Among 12 crystals that contain germanium, a crystal with an estimated Vickers hardness of 9.8 GPa, within 0.9 GPa, was sought. Candidates were calculated one after another with PET-OMAD-S in UPET.

Values of the bulk modulus for all candidates came from earlier calculations and are shown below.

```
candidate	bulk modulus (GPa)
Si5Ge (I-4m2)	84.13
Si5Ge2C (P-42m)	101.64
Si7GeC8 (F-43m)	208.43
Ge7Sn (P-43m)	59.07
Si7GeC8 (R3m)	208.55
SiGe2 (I4_1/amd)	71.50
Si4GeSn (Imm2)	72.76
Si4Ge4SnC (Imm2)	84.55
Si2GeSn3 (I-4m2)	55.84
SiGe2C (P-4m2)	110.47
Si3GeSn2 (Cm)	63.00
SiGe9Sn2 (Cm)	59.05
```

Earlier results for crystals that contain germanium showed that those with a higher bulk modulus mostly had a higher estimated Vickers hardness, and this guided the choice of candidates. Starting with Si5Ge2C, the estimated Vickers hardness was found to be 7.5 GPa. This was too low, so a crystal with a higher bulk modulus was tried next: SiGe2C, with a bulk modulus of 110.47 GPa. It gave 9.9 GPa. With this result the crystal being looked for had been found, after two runs.